The task is to find the thickness of a film with (10-10) faces at which the electron affinity of ZnO (wurtzite) reaches 4.526 eV, to within 0.020 eV. Calculations with r2SCANh+D4 in the unnamed code are used to answer it. All structures were first relaxed at the PBE level. For this study, calculations are possible at 5.7, 8.5, 11.4 and 14.2 Å and at no other setting.

A first calculation at 11.4 Å yields 4.435 eV.

This is too low, and a single run does not show which way to go, so a second run was made at 8.5 Å. It gives 4.306 eV.

That moved away from the target, so we went the other way, to 14.2 Å, which gives 4.516 eV.

The value falls within tolerance, which concludes the search after three runs.